How a crystal with a target maximum gap near the Fermi level is picked out from point defects in crystals that contain zinc

Among 14 point defects in crystals that contain zinc, the one with a maximum gap near the Fermi level of 2.285 eV is to be found, to within 0.070 eV. The candidates are calculated one at a time in the unnamed code with r2SCAN. For each candidate, the distance to the site's neighbours has been calculated before. The values are as follows.

```
candidate     crystal structure                                                               defect  mean distance to neighbours (Å)
ZnGa2O4                  spinel                                            B-doped, cell of 56 atoms                           1.5736
Zn2CdHgSe2S2                 Pm                                           In-doped, cell of 32 atoms                           2.5916
Zn2Cd2HgS5                  R3m                                           Cu-doped, cell of 40 atoms                           2.3548
MgZn5S6                      Cm                                           Ga-doped, cell of 36 atoms                           2.4486
Mg2ZnCdSe4                I-42m                                            S-doped, cell of 32 atoms                           2.4707
MgZn4O5                  I4/mmm                                           Ga-doped, cell of 50 atoms                           2.0334
Zn3HgS4                   P-4m2  Sb-doped, +1.2% biaxial strain in the (001) plane, cell of 32 atoms                           2.7275
ZnGa2S4                   P-42m                                           Au-doped, cell of 28 atoms                           2.4496
ZnGeO3                     Pnma                                           Si-doped, cell of 40 atoms                           1.8211
Zn2GaAgSe4                I-42m                                            P-doped, cell of 32 atoms                           2.3489
Mg3Zn2O5                   R-3m                                           Ga-doped, cell of 40 atoms                           2.0629
ZnS                         R3m                                           Bi-doped, cell of 30 atoms                           2.7776
ZnSnO3                      R-3                                           Nb-doped, cell of 40 atoms                           2.0198
InGaZnO4                    R3m                                           Li-doped, cell of 49 atoms                           2.0479
```

From earlier results it is known that, for point defects in crystals that contain zinc, the maximum gap near the Fermi level is mostly smaller when the distance to the site's neighbours is larger. This rule, which is limited to point defects in crystals that contain zinc, is followed here.

The first candidate is P-doped Zn2GaAgSe4, for which a maximum gap near the Fermi level of 1.220 eV is obtained.

The value is too low. The next candidate is therefore Si-doped ZnGeO3, whose distance to the site's neighbours of 1.8211 Å is smaller, and 2.922 eV is found for it.

If a straight line is drawn through the last two results, the target is expected at a distance to the site's neighbours of about 2.0186 Å. The closest candidate left is Nb-doped ZnSnO3 (2.0198 Å), for which 2.313 eV is obtained.

The target, 2.285 eV, is met within the tolerance, so the search ends with this crystal after three runs.